We wish to determine the biaxial strain in the (001) plane that brings the density of ZnTe (zinc blende) to 5.87 g/cm³, to within 0.01 g/cm³. The calculations are made in VASP with PBEsol. The available settings are limited to -3.6, -2.4, -1.2 and 0 %, and the answer must be sought among these.

To begin with, we try 0 %, and the result is 5.74 g/cm³. Our result is too low, and we use what is known to decide the next step. As stretching a crystal usually lowers its density, the appropriate setting is −1.2 %. With it we obtain 5.80 g/cm³.

Assuming a straight line through the two most recent points, we expect the target at about −2.6 %. The run at −2.4 %, the nearest available setting, gives 5.86 g/cm³. This lies within the tolerance, and we stop the search at this point.